The question here is which pressure sets the volume per atom of B2CS (R3m) to 8.743 Å³, within 0.010 Å³, and we answer it with PBEsol calculations in GPAW 26.7.0. Calculations are possible at 0, 1.5, 3 and 4.5 GPa and at no intermediate or further settings.

At 4.5 GPa, the first run yields 8.668 Å³. The value so far is too low. Since pressure lowers the volume per atom, the next run moves to 3 GPa, which gives 8.738 Å³. The value falls within the tolerance, and the search concludes here.